**Looking through crystals that contain calcium for a target bulk modulus**

Which of 11 crystals that contain calcium has a bulk modulus of 26.77 GPa, within 5.00 GPa? We calculate the bulk modulus with SevenNet-0 in SevenNet, one candidate at a time.

From earlier calculations, the candidates have the following values of mean nearest-neighbour distance.

| candidate | mean nearest-neighbour distance (Å) |
|---|---|
| BaCaLi2Zn2 (Amm2) | 3.00 |
| Ca3In2Sb4 (Pnnm) | 2.99 |
| CaMg2CdTe4 (Cm) | 2.85 |
| Ca2ZnCl2O2 (I4/mmm) | 2.35 |
| SrCaBi (I4/mmm) | 3.28 |
| CaLaBi (I4/mmm) | 3.26 |
| Ca4Te3Se (Pm-3m) | 3.16 |
| CaV2PbO6 (P4/mmm) | 2.09 |
| BaCaPt3O8 (R3m) | 2.11 |
| CaHf2PbO6 (P4/mmm) | 2.22 |
| CaCuAuSn2 (P1) | 2.78 |

Earlier results for crystals that contain calcium show that those with a larger mean nearest-neighbour distance mostly have a lower bulk modulus. We use this to guide the choice of the next candidate. The search starts with CaMg2CdTe4, which gives 35.12 GPa. That is too high. Moving to a larger mean nearest-neighbour distance, we take Ca3In2Sb4, whose mean nearest-neighbour distance is 2.99 Å. Its result is 30.97 GPa. That is close enough to 26.77 GPa, and the search among the crystals is complete.